This search runs through 14 crystals of three elements, one PBE+D3(BJ) calculation in the unnamed code at a time, until an elastic constant C11 of 132 GPa, within 6 GPa, turns up. The table below shows the volume per atom of every candidate, taken from earlier calculations.

| candidate | volume per atom (Å³) |
|---|---|
| Bi2Te2S (R-3m) | 30.64 |
| GaTlS2 (P-6m2) | 24.54 |
| Nb2SnS6 (P-3m1) | 19.73 |
| TaTeS (P-6m2) | 21.52 |
| YGaN2 (P-4m2) | 14.62 |
| HfSn3Se8 (P-3m1) | 25.40 |
| ReTeS (R3m) | 20.07 |
| In4Se3S (P3m1) | 28.71 |
| Zr2CS2 (I4/mmm) | 19.82 |
| Mo2Se3S (P-3m1) | 19.10 |
| Zr2SeS3 (P3m1) | 22.44 |
| In2SeS2 (P-3m1) | 27.07 |
| ZrTeSe (P3m1) | 26.46 |
| ZrHf2Se6 (P-3m1) | 24.30 |

Earlier results for crystals of three elements show that those with a larger volume per atom mostly have a lower elastic constant C11. This trend guides the choice of candidates.

1. First up is GaTlS2, yielding 77 GPa.
2. To raise the value, we try TaTeS, with a volume per atom of 21.52 Å³, which is smaller. It returns 48 GPa.
3. Against expectation, TaTeS takes the result further from the target. The volume per atom clearly does not settle everything, and the search goes on. Since the value lies below the target, we choose YGaN2 for its smaller volume per atom, 14.62 Å³. Its result is 219 GPa.
4. The last two results, joined by a straight line, suggest a volume per atom of about 18.13 Å³. Among those left, Mo2Se3S (19.10 Å³) fits best. Its result is 196 GPa.
5. To bring the value down, we try ReTeS, with a volume per atom of 20.07 Å³, which is larger. It returns 137 GPa.

This crystal fits the target, and the search finishes after five runs.